# Search over share of Al replaced by Ga for a target Young's modulus of AlAs (rock salt)

The aim is to find the share of Al replaced by Ga at which AlAs (rock salt) has a Young's modulus of 68.56 GPa, within 0.80 GPa. Each run is a PET-OMAD-S calculation in UPET 0.3.1. Only the settings 0, 25, 50, 75 and 100 % are available for runs.

The first run, at 100 %, gives 65.69 GPa. Because the first run sat at the edge of the range and its value was too low, the search can only move in one direction. 75 % is next and yields 68.14 GPa. This is within the tolerance, and the search ends after two runs.